Here the density of Be4Se3S (P-43m) should come out at 3.807 g/cm³, within 0.010 g/cm³. The unknown is the biaxial strain in the (111) plane. We search for it with PET-OMat-S runs in UPET 0.3.1. Calculations can be run at -3, -2, -1 and 0 %, and at no other setting.

Run one, at -3 %, returns 4.003 g/cm³. So far the value is too high. Since stretching a crystal usually lowers its density, the search moves to -1 %. The result is 3.873 g/cm³.

A straight line through the last two runs reaches the target at about 0.0 %. The nearest setting available is 0 %. It gives 3.811 g/cm³. That is close enough to 3.807 g/cm³. The search stops after three runs.